The aim is to find the biaxial strain in the (001) plane that brings the density of PbZrO3 (Amm2) to 7.748 g/cm³, within 0.010 g/cm³. This is done by a sequence of calculations with PET-OMat-S in UPET. The settings open to calculation are restricted to -3, -2, -1 and 0 %.

The first run, at 0 %, gives 7.672 g/cm³. Because the current result is too low and stretching a crystal usually lowers its density, the search proceeds to -2 %. The value found there is 7.824 g/cm³. If the last two runs are joined by a straight line, the target is reached at about -1.0 %. The nearest setting that can be used is -1 %, where the value is 7.753 g/cm³. With this result the target of 7.748 g/cm³ is reached within the tolerance, and the search is ended.

The complete set of runs discussed above is given in the table that follows, arranged in the order of execution.

```
strain (%)  density (g/cm³)
0                     7.672
-2                    7.824
-1                    7.753
```